Finding a match for a specified band gap among crystals of three elements

To find a crystal among 10 crystals of three elements whose band gap equals 4.6 eV within 0.2 eV, we calculated the band gap candidate by candidate using PBE0 in VASP 6.6.1. All calculations were performed on structures that had previously been relaxed with PBEsol. The known values of the mean atomic mass for the candidates are collected in the following table.

| candidate | structure | mean atomic mass (u) |
|---|---|---|
| HfTiO4 | I-4m2 | 48 |
| YScO3 | P3m1 | 36 |
| LiAgS2 | Pnnm | 45 |
| LaAlO3 | cubic perovskite | 43 |
| LuNiP | half-Heusler | 88 |
| MgHgS2 | P-4m2 | 72 |
| Al4As3P | Pc | 45 |
| Si4GeSn | Imm2 | 51 |
| GaCuTe2 | I-42d | 97 |
| Cd3Se2S | I-4m2 | 88 |

Earlier results for crystals of three elements link a higher mean atomic mass to a smaller band gap in most cases, and this tendency served as a guide in choosing among them. The initial calculation, for LuNiP, gives 1.6 eV. As the value lies below the target, the search continued with HfTiO4, which has a lower mean atomic mass of 48 u and gives 4.5 eV. Its value matches the target of 4.6 eV within the tolerance, so this is the crystal that was sought.